Calculations with r2SCAN in VASP are carried out at several values of the biaxial strain in the (100) plane until the density of Ta5NbPtIr (Pmm2) lies within 0.050 g/cm³ of 16.386 g/cm³. Results can be obtained at -1, 0, +1 and +2 % and at no other setting.

At +2 %, the starting point, the result is 16.297 g/cm³.

Given that stretching a crystal usually lowers its density, a value that is too low points towards +1 %. The run at that setting gives 16.536 g/cm³.

The target of 16.386 g/cm³ lies between the results for +1 % and +2 %, which are neighbouring settings, but neither falls within the tolerance. The closer of the two is +2 %, at 16.297 g/cm³. A linear interpolation between them reaches the target at about +1.6 %.